Which of 13 films with (010) faces has an ionisation energy of 6.129 eV, within 0.090 eV? The ionisation energy is calculated with PBEsol in VASP, one candidate at a time. Each candidate's band gap is already known from past calculations. The table gathers them in one place.

```
candidate	crystal structure	film	band gap (eV)
Si2CSO(010)	Cc	12.3 Å	1.990
SnPb2TeSe2(010)	Immm	13.1 Å	0.296
SnO2(010)	Pbca	9.7 Å	1.669
Al2GaSb3(010)	Imm2	13.0 Å	0.524
HfTiSe4(010)	Pc	19.4 Å	0.246
Al2AsN(010)	Cm	8.9 Å	0.535
AlIn2Sb3(010)	Imm2	20.3 Å	0.639
Ga4TeSe5(010)	–	12 Å, Te at the surface	1.094
Al3Ga2InN6(010)	Cm	4.8 Å	1.452
LiC(010)	Immm	16.9 Å	2.620
KTlO(010)	C2/m	5.4 Å	0.783
Sn2PbO3(010)	P2_1/m	3.9 Å	1.600
Li2ZnGeO4(010)	C2/m	4.4 Å	1.665
```

Earlier results for films with (010) faces show a pattern. Those with a larger band gap mostly have a higher ionisation energy. That helps steer the search.

The first candidate is HfTiSe4(010). Its ionisation energy comes out at 5.685 eV.

The result is too low. The next pick is Al2GaSb3(010), with a larger band gap of 0.524 eV. It returns 4.723 eV.

The guide misleads here. The result for Al2GaSb3(010) moved away from the target, showing that the band gap is not everything. We keep going. Since the value is too low, I move to Al3Ga2InN6(010), whose band gap is larger at 1.452 eV. The result is 5.696 eV.

Following a straight line through the last two points leads to a band gap of about 1.865 eV. Among the remaining crystals, Si2CSO(010) is closest, at 1.990 eV. It yields 6.099 eV.

The result falls within the tolerance. This is the crystal the search set out to find.